For Mg3Zn3Cd2O8 (P3m1), the strain along [1-100] under uniaxial stress is sought that brings the volume per atom to 13.29 Å³, within 0.01 Å³, using MACE-MPA-0 calculations in MACE. No setting other than -3, -1.5, 0, +1.5 and +3 % can be run.

The search starts at 0 %, which gives 13.36 Å³. The current value is too high, and stretching a crystal usually gives it more volume. This points to −1.5 % as the next setting. It gives 13.29 Å³. This is within the tolerance, so the search ends.